## Which of the films with (100) faces meets the ionisation energy target

Among 8 films with (100) faces, one with an ionisation energy of 7.9 eV, within 0.1 eV, is sought. Each candidate gets its own HSE06@PBE calculation in GPAW. Structures were relaxed beforehand with PBEsol. Band gap of each candidate, from earlier calculations:

| candidate | crystal structure | film | band gap (eV) |
|---|---|---|---|
| SiO2(100) | P4_32_12 | 5.0 Å | 7.620 |
| BaZrS3(100) | Pnma | 3.5 Å | 1.904 |
| Ta3P3S2O13(100) | – | 10 Å, S at the surface | 2.819 |
| Al2O3(100) | C2/m | 11.5 Å | 6.220 |
| Ga3SbAs2(100) | Imm2 | 6.2 Å | 0.665 |
| Mg3H2Cl4(100) | I4/mmm | 3.6 Å | 5.438 |
| HfO2(100) | rutile | 9.6 Å | 6.112 |
| Sr2CN2Cl2(100) | C2/m | 4.8 Å | 4.599 |

For films with (100) faces, earlier calculations found a higher ionisation energy mostly where the band gap is larger. The next candidate is picked on that basis.

Starting with HfO2(100): 9.0 eV.

Since the value is too high, Sr2CN2Cl2(100) is tried next for its smaller band gap of 4.599 eV. It gives 6.0 eV.

A linear estimate from the last two results points to a band gap near 5.557 eV. The closest remaining candidate is Mg3H2Cl4(100), at 5.438 eV, which gives 8.4 eV.

Mg3H2Cl4(100) gave the closest result, 8.4 eV. By the rule guiding the search and the results so far, the wanted crystal needs its band gap between 4.599 eV and 5.438 eV. No untried candidate is in that window, so the search stops after three runs.